The search covers 15 crystals of space group I-4m2, with a formation energy of −0.8742 eV/atom, within 0.1000 eV/atom, as the aim. One candidate at a time is calculated with SevenNet-0 in SevenNet. Earlier calculations give the mean nearest-neighbour distance of each candidate, as listed in the table below.

| candidate | mean nearest-neighbour distance (Å) |
|---|---|
| TiAl2Ag | 2.76 |
| Ga3Sb2P | 2.55 |
| Al3Sb2P | 2.54 |
| LaAgSO | 2.57 |
| MgCdSi | 2.75 |
| AlIn2As2P | 2.54 |
| La2Ga5In5Ni | 2.78 |
| TaAlGe2O8 | 1.79 |
| ZrHf2SiO8 | 1.86 |
| MnCuSb | 2.64 |
| Be4CdS5 | 2.17 |
| LaMnCoSi2 | 2.50 |
| In3Sb2P | 2.74 |
| TaAlSiGeO8 | 1.74 |
| LuMnCoSi2 | 2.44 |

In crystals of space group I-4m2, as earlier results show, the formation energy mostly rises with the mean nearest-neighbour distance, being higher where the mean nearest-neighbour distance is larger, and the choice follows this. The calculation for Al3Sb2P, taken first, yields −0.2844 eV/atom. Too high. Moving to a smaller mean nearest-neighbour distance, the next candidate is Be4CdS5 (2.17 Å), which gives −0.9305 eV/atom. With this value inside the tolerance, the search is complete after two runs.